Using SIESTA 5.4.2 at the PBEsol level, I search 13 crystals of three elements for a formation energy of -1.315 eV/atom, with a tolerance of 0.100 eV/atom, calculating one candidate at a time. For each candidate, earlier calculations provide the mean nearest-neighbour distance, which I list below.

```
candidate  structure  mean nearest-neighbour distance (Å)
Mg3Cd3As4      P-42m                                 2.70
Al2Ni3Cu      P4/mmm                                 2.45
PtMoTe4        P-3m1                                 2.72
Pb2SeS          R-3m                                 3.00
Sc4In3N7         R3m                                 2.27
Hf3WO8            P1                                 2.05
Y3AlO6            Cm                                 2.02
Sc3InN4         Pmmm                                 2.24
MgZn3O4         Cmmm                                 2.11
K2HgAs      P6_3/mmc                                 3.20
Li2CdSb      Heusler                                 2.90
Al2Cu5Ag        Amm2                                 2.57
NiAg5Sn2        Pmm2                                 2.81
```

Among crystals of three elements, a larger mean nearest-neighbour distance has mostly gone with a higher formation energy in earlier results, and I rely on this to choose among the candidates.

For the first candidate, Al2Ni3Cu, the calculation gives -0.474 eV/atom. With the result above the target, I move to Sc3InN4, whose mean nearest-neighbour distance of 2.24 Å is smaller. The calculation gives -1.723 eV/atom. Drawing a straight line through the two most recent results, I place the target at a mean nearest-neighbour distance of about 2.31 Å. Among those left, Sc4In3N7 (2.27 Å) lies nearest and gives -1.315 eV/atom. The value agrees with -1.315 eV/atom within the tolerance, so this crystal is the answer to the search.